Which of 11 crystals that contain tantalum has a formation energy of −0.673 eV/atom, within 0.060 eV/atom? Candidates are run in turn with rev-vdW-DF2 in VASP.

Values of mean atomic mass, available for all candidates, are given in the following table.

| candidate | mean atomic mass (u) |
|---|---|
| TiTaRhRu (P4mm) | 108.20 |
| TaWSe2S2 (P-6m2) | 97.81 |
| TaSnSe2S2 (Pm) | 86.95 |
| Ta3NbS8 (Imm2) | 74.35 |
| TaSn2S6 (P-3m1) | 67.86 |
| Ta4Se5S3 (Cm) | 101.24 |
| TaGe2Sb (P3m1) | 111.99 |
| TaReSn2S8 (P2/m) | 71.75 |
| Ta4Ge3Sn2C3 (P3m1) | 101.26 |
| TaMoTe3S (P3m1) | 115.29 |
| TiTaPb2O6 (P4/mmm) | 73.92 |

For crystals that contain tantalum, earlier results link a higher mean atomic mass to a mostly higher formation energy. The next candidate is chosen on that basis. Run 1: TiTaRhRu, −0.546 eV/atom. Since the result is above target, Ta4Ge3Sn2C3 is chosen for its lower mean atomic mass of 101.26 u. It gives 0.486 eV/atom. Against the rule of thumb, the result for Ta4Ge3Sn2C3 increased the distance to the target. Mean atomic mass does not account for everything, so further candidates are calculated. Since the result is above target, Ta3NbS8 is chosen for its lower mean atomic mass of 74.35 u. It gives −1.207 eV/atom. A straight line through the last two results puts the target at a mean atomic mass of about 82.84 u. Of the remaining candidates, TaSnSe2S2 (86.95 u) is nearest. It gives −0.677 eV/atom. This crystal meets the target, and no further candidates need to be checked.